Target lattice parameter a of PtSi (Pnma): search over share of Si replaced by Al

Runs with PBEsol in SIESTA determine at which share of Si replaced by Al the lattice parameter a of PtSi (Pnma) comes to 5.5731 Å, within 0.0010 Å. No settings other than 0, 6.25, 12.5 and 25 % are available for runs.

First run at 12.5 %: 5.5839 Å. The result lies above the target, and a single run gives no direction. The run at 6.25 % gives 5.5851 Å. Wrong direction. The next run, at 25 % on the other side, gives 5.5735 Å. That is close enough to the target, so the search stops here.